Matching a wanted band gap among crystals that contain scandium

We look for a crystal among 12 crystals that contain scandium with a band gap of 3.1 eV, to within 0.1 eV. Each run covers one candidate, with PBEsol in VASP 6.6.1.

For each candidate, the volume per atom from earlier calculations is listed below.

| candidate | volume per atom (Å³) |
|---|---|
| ScAl2N3 (P6_3mc) | 11.7 |
| Sc2V2NiCu (P4/mmm) | 15.0 |
| ScVO4 (I4_1/a) | 10.3 |
| Sc2ZrHf5N2 (Amm2) | 18.0 |
| Mg2ScAl3O8 (R-3m) | 10.1 |
| ScCuSi2O6 (C2/c) | 13.9 |
| Sc3BBi (Pm-3m) | 19.9 |
| ScGaTl2Se4 (P2/m) | 24.6 |
| ScBS3 (R-3c) | 18.7 |
| NaLi3ScNbN4 (Pm) | 11.1 |
| Sc2Al2InN5 (I4/mmm) | 10.5 |
| YSc6GaN8 (C2) | 11.4 |

Earlier results for crystals that contain scandium show that those with a larger volume per atom mostly have a smaller band gap. This guides the choice. The first candidate is Mg2ScAl3O8, with a band gap of 4.5 eV. Above target. The next candidate, Sc2V2NiCu, has a larger volume per atom of 15.0 Å³ and gives 0.0 eV. A straight line through the last two results meets the target at a volume per atom of about 11.6 Å³, so we calculate ScAl2N3, the nearest remaining at 11.7 Å³, and get 3.1 eV. The target of 3.1 eV is met, and the search ends with this crystal.